Locating the biaxial strain in the (001) plane at which SrLaGa8 (C2/m) reaches a set volume per atom

The question for SrLaGa8 (C2/m) is which biaxial strain in the (001) plane gives a volume per atom of 20.555 Å³ within 0.020 Å³. Runs with PET-MAD-S 1.6 in UPET 0.3.1 settle it. We can run the calculation at 0, +0.5, +1 and +1.5 %, but not at any other setting.

The search begins at +0.5 %, which gives 20.459 Å³.

The value so far is too low. Since stretching a crystal usually gives it more volume, the next run moves to +1.5 %. It gives 20.668 Å³.

Drawing a straight line through the last two points gives about +0.96 %. The nearest setting we can use, +1 %, yields 20.558 Å³.

With this, the target is met and the search is complete.